The search covers 10 crystals that contain lead. The goal is a mean nearest-neighbour distance of 2.174 Å within 0.040 Å, calculated for each candidate in turn with SCAN in VASP 6.6.1.

The table below lists the mean atomic mass of every candidate, which is already known.

\begin{tabular}{lrr}
\hline
candidate & structure & mean atomic mass (u) \\
\hline
BaSrHfPbO6 & F-43m & 70.66 \\
GeSnPb6 & P-42m & 179.32 \\
Li2InPb & P4/mmm & 83.97 \\
Li2AlPb & P4/mmm & 62.02 \\
Li2GaPb & P4/mmm & 72.70 \\
ZrAl2PbO6 & P4/mmm & 44.84 \\
RbPbBr3 & Pnma & 106.48 \\
Mg2PbTe2Se & Imm2 & 98.33 \\
TiSnPb2O6 & P4/mmm & 67.70 \\
CaTiPb2O6 & P4mm & 59.83 \\
\hline
\end{tabular}

For crystals that contain lead, previous calculations show that mean atomic mass and mean nearest-neighbour distance mostly rise together. A higher mean atomic mass thus points to a larger mean nearest-neighbour distance, and we choose accordingly.

For Li2GaPb, the first candidate, you obtain 2.886 Å.

Since the value exceeds the target, ZrAl2PbO6 comes next, with a lower mean atomic mass of 44.84 u. It gives 1.982 Å.

A straight line through the two latest results reaches the target at a mean atomic mass of about 50.76 u. The best match left is CaTiPb2O6 (59.83 u), and it yields 2.075 Å.

Joining the last two results by a straight line, you expect the target at a mean atomic mass of about 75.79 u. You pick BaSrHfPbO6, at 70.66 u, and get 2.237 Å.

A straight line through the last two results puts the target at a mean atomic mass of about 66.45 u. Of the candidates left, TiSnPb2O6 comes nearest with 67.70 u, and it gives 2.132 Å.

After five runs, the search stops. The results and the search rule put the mean atomic mass of the wanted crystal between 67.70 u and 70.66 u. No untried candidate falls in this window, so the search returns no crystal. Of all results, TiSnPb2O6 comes closest, with 2.132 Å.